Among 11 crystals that contain hafnium, the goal is a density of 7.4 g/cm³, within 0.1 g/cm³. Candidates are calculated individually with PBE+D3(BJ) using VASP.

The table below lists the mean atomic mass of each candidate, which is known in advance.

```
candidate          mean atomic mass (u)
ZrHf2TiTe8 (P2/m)                   126
ZrHfTeSeS2 (P3m1)                    90
ZrHf3Se7S (Cm)                      101
HfSn3Se8 (P-3m1)                     97
HfWS4 (P-6m2)                        82
ZrHfO4 (C2/m)                        56
Hf3Te4 (R-3m)                       149
Hf2SeS3 (P-3m1)                      89
ZrHfTe3Se3 (Pm)                     111
HfSnSe4 (P-3m1)                     102
Hf2Te3Se (P3m1)                     136
```

Earlier results for crystals that contain hafnium suggest that a higher mean atomic mass usually goes with a higher density, and we use that to guide the choice. The first candidate is Hf2Te3Se, with a density of 8.2 g/cm³. Too high, so the next choice is ZrHfTe3Se3, whose mean atomic mass is lower at 111 u. The result is 7.2 g/cm³. Drawing a straight line through the last two points, the target corresponds to a mean atomic mass near 116 u. The nearest remaining crystal is ZrHf2TiTe8 (126 u), which gives 7.6 g/cm³. At this point there is nothing left to try. The rule we used, together with the values already in hand, puts the mean atomic mass of the wanted crystal between 111 u and 126 u, with 7.4 g/cm³ as the aim. None of the untried candidates has a value in that range. For reference, ZrHf2TiTe8 came closest at 7.6 g/cm³.